To find the pressure that gives TiV3O8 (P2/m) a lattice parameter c of 8.9673 Å within 0.0100 Å, I ran a series of PET-OMat-S calculations with UPET. Only a fixed set of settings could be run, namely 0, 5, 10 and 15 GPa.

I began at 15 GPa, which gave 8.9041 Å.

The last result was too low, and because pressure usually shortens the lattice parameters, the following run used 10 GPa. It returned 8.9649 Å. This falls within the tolerance, and the search was complete.